### Screening crystals of two elements for a chosen minimum direct gap

Goal: among 11 crystals of two elements, find one whose minimum direct gap is 4.11 eV within 0.20 eV. Calculations use RPBE in Elk, one crystal at a time. The relaxed structures come from PBEsol.

Known values of the mean atomic mass for the candidates:

```json
[
  {"candidate": "InF3", "structure": "P-3m1", "mean atomic mass (u)": 43},
  {"candidate": "SiC", "structure": "wurtzite", "mean atomic mass (u)": 20},
  {"candidate": "SrCl2", "structure": "fluorite", "mean atomic mass (u)": 53},
  {"candidate": "CsAu", "structure": "CsCl type", "mean atomic mass (u)": 165},
  {"candidate": "BaS", "structure": "zinc blende", "mean atomic mass (u)": 85},
  {"candidate": "BaS", "structure": "rock salt", "mean atomic mass (u)": 85},
  {"candidate": "SiC", "structure": "zinc blende", "mean atomic mass (u)": 20},
  {"candidate": "PbSe", "structure": "rock salt", "mean atomic mass (u)": 143},
  {"candidate": "CaCl2", "structure": "fluorite", "mean atomic mass (u)": 37},
  {"candidate": "SiGe", "structure": "P-3m1", "mean atomic mass (u)": 50},
  {"candidate": "InP", "structure": "zinc blende", "mean atomic mass (u)": 73}
]
```

For crystals of two elements, those with a higher mean atomic mass mostly have a smaller minimum direct gap. We use this to choose the next candidate.

1. The search begins with CsAu. The result is 1.43 eV.
2. The value is below the target. We move to a lower mean atomic mass and try BaS (zinc blende) (85 u), which gives 3.65 eV.
3. From the last two results, a straight line gives about 68 u for the mean atomic mass. We take InP (73 u) and get 0.82 eV.
4. InP does not follow the rule of thumb and lands further off. The mean atomic mass is not the whole story. We go on. Since the result is too low, the next candidate has a lower mean atomic mass: SiC (wurtzite), at 20 u, giving 4.02 eV.

This is the crystal we wanted. We stop here.